The aim is to find which of 14 crystals of space group I4/mmm has a density of 4.2 g/cm³, within 0.4 g/cm³. The density is calculated with SevenNet-0 in SevenNet 0.13.0, one candidate at a time. Each candidate's mean atomic mass is known beforehand and appears in the following table.

| candidate | mean atomic mass (u) |
|---|---|
| La2BiO2 | 103.76 |
| Cs2Sr2BrCl5 | 69.82 |
| BaMnAsP | 74.54 |
| Al8Co | 30.53 |
| CeCo2Si2 | 62.83 |
| Au2Pd | 166.79 |
| Gd2CuS4 | 72.33 |
| Ti2W3 | 129.45 |
| CaLi2Ta2O7 | 43.99 |
| Ti3Nb | 59.13 |
| LaMn2Si2 | 60.99 |
| Ba2Hf2SO5 | 74.37 |
| Sr2Ti2P2OF2 | 42.99 |
| K2CdH4 | 27.81 |

Earlier results for crystals of space group I4/mmm show that those with a higher mean atomic mass mostly have a higher density. This guides the choice of candidates.

The first candidate is LaMn2Si2, whose density comes out as 5.9 g/cm³. This is too high, so the next candidate should have a lower mean atomic mass: CaLi2Ta2O7, with 43.99 u. It gives 6.0 g/cm³. With CaLi2Ta2O7, the result moves away from the target rather than toward it. The mean atomic mass is evidently not all that counts, and further candidates are needed. Since the result is above the target, a crystal with a lower mean atomic mass is chosen next. This is K2CdH4, whose mean atomic mass is 27.81 u, and its result is 2.8 g/cm³. A straight line through the last two results places the target at a mean atomic mass of about 34.89 u. Of the remaining candidates, Al8Co comes nearest, with 30.53 u, and it gives 3.3 g/cm³. Since the result is below the target, a crystal with a higher mean atomic mass is chosen next. This is Sr2Ti2P2OF2, whose mean atomic mass is 42.99 u, and its result is 4.3 g/cm³. That result is within the tolerance, so this is the crystal that was sought.